At what biaxial strain in the (010) plane does the volume per atom of Ga8GeSnO16 (P-1) reach 11.176 Å³, within 0.010 Å³? Calculations with PBEsol in Quantum ESPRESSO 7.5 answer this. Only a limited set of settings is available. It consists of -3, -2, -1 and 0 %.

First try: −3 %. This gives 11.009 Å³. We know that stretching a crystal usually gives it more volume. The current value is too low. This points to −2 % as the next setting. The result is 11.098 Å³.

Next comes a linear estimate. The last two runs point to about −1.1 %. At −1 %, the closest setting, the result is 11.182 Å³. This is within the tolerance. The search ends.